Crystals of four elements screened by mean nearest-neighbour distance

Which of 11 crystals of four elements has a mean nearest-neighbour distance of 2.07 Å, within 0.03 Å? The mean nearest-neighbour distance is calculated with PET-OMat-S in UPET, one candidate at a time. The known mean atomic masses of the candidates are listed below.

```
candidate   structure  mean atomic mass (u)
TaNbNiMo3        Cmm2                103.40
ZrNb2CN2       I4/mmm                 52.84
LiScMn2O4        Pmmm                 28.22
Cd3Hg3SeS5         Cm                 98.19
GaIn6As6P         R3m                 88.51
LiAlAs2O7          C2                 26.89
Mn6SiSnC2      P4/mmm                 50.04
MgZn3Se2S2       P3m1                 55.31
SrScB4C4         P4/m                 22.39
Ga5InSb5N        Pmm2                 90.52
Al4Co2NiPt     P4/mmm                 59.95
```

Previous results for crystals of four elements suggest a link: a higher mean atomic mass mostly comes with a larger mean nearest-neighbour distance. The choice of candidates follows this.

The first calculation, for Ga5InSb5N, gives 2.57 Å.

That is too high, so the next candidate has a lower mean atomic mass: Mn6SiSnC2, with 50.04 u. It gives 2.06 Å.

This crystal meets the target, which ends the search after two runs.